Which biaxial strain in the (0001) plane brings the volume per atom of AlGa2AsP2 (P3m1) to 21.342 Å³, within 0.060 Å³, was established by successive PBE calculations with the unnamed code. Calculations are available only at -3.6, -2.4, -1.2 and 0 %, so the search is confined to these settings.

The value obtained at 0 %, the starting point, is 21.749 Å³. It is known that stretching a crystal usually gives it more volume. As the result so far was too high, the search continued with −2.4 %, yielding 20.948 Å³. From the last two runs, a linear estimate puts the target at roughly −1.2 %. The closest setting that can be used is −1.2 %, where the value is 21.346 Å³. This lies within the tolerance, and the search ended there.